Among 10 crystals that contain chlorine, the workflow seeks one with a Debye temperature within 5.0 K of 234.8 K, calculating the Debye temperature with LDA in the unnamed plane-wave code for one candidate at a time.

Known mean atomic mass for all candidates:

```
candidate	mean atomic mass (u)
Pb4ICl7 (Pm)	100.3
Sr4ICl7 (Pm)	60.5
Li2BrCl (R-3m)	32.3
Na2BrCl (R-3m)	40.3
Ba4I7Cl (Pm)	122.8
Ba4ICl7 (Pm)	77.0
Cu2BrCl (R-3m)	60.6
CsPbBr2Cl (P4/mmm)	107.1
Ag2BrCl (R-3m)	82.8
Ba4I5Cl3 (Pm)	107.5
```

In earlier results on crystals that contain chlorine, mean atomic masses and Debye temperatures mostly move in opposite directions, a higher mean atomic mass going with a lower Debye temperature. The search relies on this. The first candidate is Li2BrCl, with a Debye temperature of 353.7 K. Too high. A candidate with a higher mean atomic mass is next, Ag2BrCl (82.8 u), which gives 155.4 K. A straight line through the last two results puts the target at a mean atomic mass of about 62.6 u. Of the remaining candidates, Cu2BrCl comes nearest (60.6 u) and gives 209.6 K. The last two results give a linear estimate of about 50.3 u for the mean atomic mass, so Na2BrCl, at 40.3 u, is next. It gives 270.4 K. The linear estimate from the last two results is a mean atomic mass of about 52.2 u. The closest candidate left is Sr4ICl7, at 60.5 u, which gives 233.5 K. Sr4ICl7 meets the target with 233.5 K.